### AlSb (zinc blende): finding the biaxial strain in the (001) plane that gives the wanted maximum zone-centre phonon frequency without LO shift

This report tracks a search: we vary the biaxial strain in the (001) plane for AlSb (zinc blende) until its maximum zone-centre phonon frequency without LO shift reaches 322.38 cm⁻¹ within 0.90 cm⁻¹, calculating with PBE in VASP. At present the workflow accepts just the settings -3.6, -2.4, -1.2 and 0 %.

We begin with a run at 0 %, which gives 304.76 cm⁻¹.

At the outermost setting the first run gives a value that is too low. The remaining candidates all lie on one side, and the next run, with -2.4 %, gives 316.08 cm⁻¹.

A linear estimate from the last two runs puts the target near -3.7 %. We run the nearest available setting, -3.6 %, and get 321.86 cm⁻¹.

This lies within the tolerance, and the search closes after three runs.

The following table collects every run from the steps above in the order we carried them out.

```
strain (%),"max. phonon at Γ, no LO shift (cm⁻¹)"
0,304.76
-2.4,316.08
-3.6,321.86
```